Finding the share of Sc replaced by Al that gives Sc5InN6 (C2/m) a set mean nearest-neighbour distance

The task: find the share of Sc replaced by Al that gives Sc5InN6 (C2/m) a mean nearest-neighbour distance of 2.075 Å, within 0.010 Å. We calculate with PBE in VASP. We can run the calculation only at 0, 20, 60, 80 and 100 %.

The search starts at 20 %, with a result of 2.204 Å. The value is too high. One run does not show which way to go, so we try 80 %. It gives 2.073 Å. We are within the tolerance now, and the search stops after two runs. An interpolation gives about 79.1 % for exactly 2.075 Å.